Here the aim is to find, among 11 crystals of space group Pmm2, one with an effective electron mass of 1.94 mₑ, within 0.06 mₑ. The calculations use r2SCAN+rVV10 in VASP and cover one candidate at a time. The geometry of each crystal was relaxed beforehand, using PBEsol.

For each candidate, the band gap is already known from earlier calculations. The following table gives these values.

| candidate | band gap (eV) |
|---|---|
| Ba2HfTiO6 | 2.78 |
| Ca2Zn2SO3 | 1.82 |
| Ba2ZrTiO6 | 2.82 |
| Ca2Zn2S3O | 2.18 |
| ScTaGe2O6 | 1.85 |
| Zr2HfSiO8 | 2.42 |
| Ba2ScTaO6 | 1.55 |
| AlIn3SbAs3 | 0.43 |
| NaLiTa2O6 | 2.68 |
| RbLiTa2O6 | 2.60 |
| KLiTa2O6 | 2.62 |

Earlier results for crystals of space group Pmm2 show that those with a larger band gap mostly have a larger effective electron mass. This guides the choice.

The first candidate is ScTaGe2O6. Its effective electron mass comes out as 0.44 mₑ. This falls short of the target. The next crystal, Ba2HfTiO6, has a larger band gap of 2.78 eV. Its result is 1.81 mₑ. The value is too low. So the search moves to a larger band gap. The next candidate is Ba2ZrTiO6 (2.82 eV), which gives 1.94 mₑ. This crystal fits. Three runs were made in all.